### Finding the biaxial strain in the (100) plane at which NiPdPt2Si4 (Pm) reaches a target volume per atom

This section seeks the biaxial strain in the (100) plane that brings the volume per atom of NiPdPt2Si4 (Pm) to 14.650 Å³, within 0.040 Å³. The calculations are done with PBE in VASP. Within this work, runs are possible at -2.4, -1.2, 0, +1.2 and +2.4 % and at no other settings.

At +1.2 %, the first run yields 14.739 Å³. It is known that stretching a crystal usually gives it more volume. With the present value too high, the next run therefore uses -1.2 %, which yields 14.345 Å³. With the target bracketed by the runs at -1.2 % and +1.2 %, the setting 0 % in between is chosen next. The result is 14.526 Å³. The search ends without a match. Between 0 % and +1.2 %, which are neighbours among the available settings, the result passes the target of 14.650 Å³, yet both values stay outside the tolerance. Of the two, +1.2 % comes closest, at 14.739 Å³, and linear interpolation places the target near +0.7 %.